Finding the biaxial strain in the (001) plane at which La3YO6 (Pm) reaches a chosen volume per atom

The task in this exercise is to find the biaxial strain in the (001) plane that brings the volume per atom of La3YO6 (Pm) to 15.51 Å³, to within 0.01 Å³, using r2SCAN as implemented in VASP 6.6.1. Calculations are available only at the following settings: -1.5, -1, -0.5 and 0 %.

To start, we try 0 %, which gives 15.69 Å³. So far the result is too high. We know that stretching a crystal usually gives it more volume. Following that, the next run uses -0.5 % and yields 15.63 Å³. Next, a straight line through the two latest points suggests about -1.50 %. The nearest available choice, -1.5 %, yields 15.51 Å³. We have reached the target of 15.51 Å³ within the tolerance, so we stop.